This section determines the biaxial strain in the (0001) plane for which the maximum zone-centre phonon frequency without LO shift of ZnCdO2 (P3m1) is 499.16 cm⁻¹ within 0.60 cm⁻¹. All runs use PBE in VASP. Runs are available at 0, +0.5, +1 and +1.5 % and at no intermediate or further settings.

The run at 0 % is the first and gives 508.00 cm⁻¹. With the first run at the edge of the range giving too high a value, the search could only move in one direction. +1 % was therefore used next and gave 499.25 cm⁻¹. This is sufficiently close to the target of 499.16 cm⁻¹, so the search ends after two runs.